Problem: find the share of Ni replaced by Cu for which the lattice parameter a of Ni (fcc) is 3.4716 Å, within 0.0050 Å. Method: calculations with PBEsol, carried out in VASP 6.6.1. Keep in mind that the crystal can be computed at 0, 25, 50, 75 and 100 % only.

We start at 25 %. The result is 3.4859 Å.

Too high so far. To learn which way the value moves, we make a second run at 0 %, which gives 3.4632 Å. The closest result is the one for 0 %, at 3.4632 Å, but it is still outside the tolerance. The target of 3.4716 Å lies between the results for the neighbouring settings 0 % and 25 %, and a straight line between those two results reaches it at about 9 %.